The aim is to find the pressure that gives AlB5N6 (R3) a mean nearest-neighbour distance of 1.5891 Å, to within 0.0006 Å. We run calculations with PBEsol in VASP 6.6.1 to find it. Only the following settings are possible for the runs: 0, 2, 4 and 6 GPa.

We start at 6 GPa. The result is 1.5817 Å.

The value so far is too low. We know that pressure usually brings the atoms closer together. So the next run used 4 GPa. It gave 1.5845 Å.

A straight line through the last two runs reaches the target at about 0.7 GPa. The nearest setting we can use is 0 GPa. It gives 1.5902 Å.

One of the runs at 0 GPa and 4 GPa is too high and one is too low. So we choose 2 GPa, between them. The result is 1.5873 Å.

Between 0 GPa and 2 GPa there is no other setting. The target of 1.5891 Å lies between their results, but neither is within the tolerance. The closest is 0 GPa, with 1.5902 Å. A linear estimate gives about 0.8 GPa.

Here are all the runs, from first to last.

```json
[
  {"pressure (GPa)": 6, "mean nearest-neighbour distance (Å)": 1.5817},
  {"pressure (GPa)": 4, "mean nearest-neighbour distance (Å)": 1.5845},
  {"pressure (GPa)": 0, "mean nearest-neighbour distance (Å)": 1.5902},
  {"pressure (GPa)": 2, "mean nearest-neighbour distance (Å)": 1.5873}
]
```